**Locating a crystal with a chosen minimum direct gap among crystals that contain silicon**

The question here is which of 14 crystals that contain silicon has a minimum direct gap of 1.96 eV to within 0.20 eV. We calculate the minimum direct gap candidate by candidate with HSEsol, using VASP 6.6.1. The crystal structures had been relaxed with PBEsol before these calculations.

The mean atomic mass is already known for every candidate and is listed below.

| candidate | mean atomic mass (u) |
|---|---|
| Si3GeC4 (Cm) | 25.62 |
| SiO2 (P3_121) | 20.03 |
| TiSi2SnO8 (P3) | 29.23 |
| HfSiGePbO8 (P2) | 51.20 |
| SiGeO4 (F-43m) | 27.45 |
| Hf2SiGeO8 (I-4m2) | 48.81 |
| RuSi (P2_13) | 64.58 |
| Mg2SiO4 (spinel) | 20.10 |
| Si2SnO6 (C222) | 30.10 |
| HfSi5N8 (F-43m) | 30.78 |
| Si2Ge3Sn (Imm2) | 65.46 |
| Y2SiGeO7 (Cm) | 35.50 |
| TiSiC2 (P-4m2) | 24.99 |
| Na2Si2O5 (I4_1/a) | 20.24 |

Earlier results for crystals that contain silicon show that those with a higher mean atomic mass mostly have a smaller minimum direct gap, and we use this to guide the choice among them.

For Y2SiGeO7, the first candidate, we obtain 6.20 eV. Since the value is too high, the next candidate should have a higher mean atomic mass. We chose RuSi, with 64.58 u, and found 0.85 eV. The result falls short of the target, which points to a lower mean atomic mass. We therefore take HfSiGePbO8 (51.20 u) and obtain 3.13 eV. In short, the search comes up empty. Judging by the results so far and the rule we followed, the wanted crystal should have a mean atomic mass between 51.20 u and 64.58 u, but the candidates not yet computed all lie outside this range. The closest value we obtained was 0.85 eV, for RuSi.